Target: a volume per atom of 20.84 Å³ for Ga2InP3 (Imm2), give or take 0.08 Å³. The setting to find is the pressure. Calculations are done with LDA in CP2K. The available settings are 0, 2, 4 and 8 GPa. There are no runs at any other setting.

At 0 GPa, the result is 21.32 Å³. The value so far is too high. Since pressure lowers the volume per atom, the next setting to try is 2 GPa, on the side that this points to. It gives 20.83 Å³.

That is within the tolerance, so the search stops here. Exactly 20.84 Å³ lies at about 1.96 GPa, interpolated between runs.